## Finding the strain along [0001] under uniaxial stress that gives HfV4C3 (P6_3/mmc) a chosen volume per atom

This search uses PBEsol in VASP to find the strain along [0001] under uniaxial stress at which HfV4C3 (P6_3/mmc) reaches a volume per atom of 10.82 Å³ within 0.01 Å³. The calculations can only be run at the following settings: -2, -1, 0, +1 and +2 %.

The first run, at 0 %, gives 10.94 Å³. The result so far is too high. Since stretching a crystal usually gives it more volume, the next setting should lie on the side that corrects this, so we ran -1 %, which gave 10.88 Å³. The last two runs define a straight line, and it meets the target at about -2.0 %. Since -2 % is the nearest setting we can use, we run there and find 10.82 Å³. This meets the target within the tolerance, and the search stops here. All together, three runs were made.